Si4GeC3 (P-43m): setting the volume per atom with the biaxial strain in the (001) plane

We want to find the biaxial strain in the (001) plane at which Si4GeC3 (P-43m) has a volume per atom of 12.320 Å³, give or take 0.030 Å³. To find it, we run r2SCAN+D3(BJ) calculations in VASP. The available settings are limited to -1.6, -0.8, 0, +0.8 and +1.6 %.

Our first try is at 0 %, which gives 12.562 Å³. Our current value is too high, and stretching a crystal usually gives it more volume. The search therefore moves to −1.6 %, which gives 12.301 Å³. That meets the target: at −1.6 % the value is 12.301 Å³, close enough to 12.320 Å³, after two runs in total. To hit 12.320 Å³ exactly, interpolation between the runs suggests a setting of about −1.484 %.